The aim is to identify, among 13 crystals of space group Imm2, one with a volume per atom of 15.7 Å³ within 0.8 Å³, and to this end the candidates are calculated one at a time with LDA in VASP.

The mean atomic mass of each candidate is already known and is listed in the table below.

| candidate | mean atomic mass (u) |
|---|---|
| AlIn6Sb3As4 | 98.6 |
| Sc3AlInN5 | 34.7 |
| GeSb2Te2Se2 | 104.2 |
| Nb2AsP | 72.9 |
| LaAl2BiO6 | 49.8 |
| CsRbAl2BrCl5 | 52.9 |
| Ge3C | 57.5 |
| Mg2Sn3SeS4 | 61.2 |
| Pb4TeSe3 | 149.2 |
| AlIn2Sb2As | 95.8 |
| Al2GaSb3 | 81.5 |
| Al4InSbAs4 | 64.4 |
| SiSn | 73.4 |

The choice of candidates is guided by earlier results for crystals of space group Imm2, in which the volume per atom is mostly larger where the mean atomic mass is higher.

The search opens with Pb4TeSe3, for which the volume per atom comes to 35.1 Å³.

The result is too high, so a candidate with a lower mean atomic mass is needed, and SiSn, at 73.4 u, gives 26.2 Å³.

Because the value exceeds the target, Sc3AlInN5 is tried next, since its mean atomic mass of 34.7 u is lower. It returns 10.7 Å³.

A straight line through the last two results puts the target at a mean atomic mass of about 47.2 u. Among the remaining candidates, LaAl2BiO6 comes nearest, with 49.8 u, and it gives 10.5 Å³.

Contrary to what the rule of thumb suggests, the value for LaAl2BiO6 lies further from the target, and the mean atomic mass clearly does not account for everything. The search proceeds nonetheless. With the value too low, the next choice is Nb2AsP, which has a higher mean atomic mass of 72.9 u and gives 16.1 Å³.

It follows that this is the crystal being looked for, found after five runs.